This search looks for the strain along [0001] under uniaxial stress that brings the volume per atom of AlCo2Ag2As (P3m1) to 15.49 Å³ (tolerance 0.02 Å³). Calculations use PET-OMat-S in UPET. The available settings are limited to 0, +1.5, +3 and +4.5 %, and the answer must be sought among these.

We started at 0 % and got 15.29 Å³.
The value so far is too low. Since stretching a crystal usually gives it more volume, the next run uses +3 %, which gives 15.50 Å³.
That matches 15.49 Å³ within the tolerance. Search finished.